Which of the crystals that contain indium has the minimum direct gap I need

Which of these 12 crystals that contain indium has a minimum direct gap of 0.873 eV, within 0.040 eV? I calculated the minimum direct gap with PBEsol in FLEUR MaX-R8.1, one candidate at a time. All structures come from an earlier relaxation with r2SCAN. The table below lists the mean atomic mass of each candidate, which was already known.

```
candidate   structure  mean atomic mass (u)
Sc2In2P3F3         C2                    47
In3AsP2         I-4m2                    80
LiInS2       I4_1/amd                    46
Sc2AlIn2N5        R3m                    42
YScInN3          I4mm                    48
ScAlIn2N4          Cm                    45
Y6ScInN8         P2/m                    50
ScInCu2O4        C2/m                    44
InTlSe2        I4/mcm                   119
YIn4N5           I4/m                    62
AlInAs2           R3m                    73
InBN2            P3m1                    38
```

I chose the next candidate using a trend from earlier results for crystals that contain indium: where the mean atomic mass is higher, the minimum direct gap is mostly smaller.

For YScInN3, the first one I calculated, the minimum direct gap is 0.604 eV.

Too low. I moved to InBN2, whose mean atomic mass is lower at 38 u, and got 0.889 eV.

This is the crystal I was looking for, so the search ends here.